Our task is to find the biaxial strain in the (001) plane that brings the mean nearest-neighbour distance of Sr3ZrTi2O9 (P4/mmm) to 2.133 Å, within 0.002 Å. Each trial is a calculation with PET-OMAD-S, run in UPET. The available settings are limited to -3, -1.5, 0, +1.5 and +3 %. Other settings cannot be computed.

A first calculation at 0 % gives 2.118 Å. Here the result is too low. Since stretching a crystal usually moves its atoms apart, we can tell where to look rather than guess. The next run uses +1.5 %, and it yields 2.129 Å.

We moved in the right direction, but not far enough. So we continue to +3 %, which gives 2.140 Å. The settings +1.5 % and +3 % are neighbours, and the target of 2.133 Å lies between their results. Neither result is within the tolerance, though. The closest is +1.5 %, with 2.129 Å. A straight line between the two results reaches the target at about +2.0 %.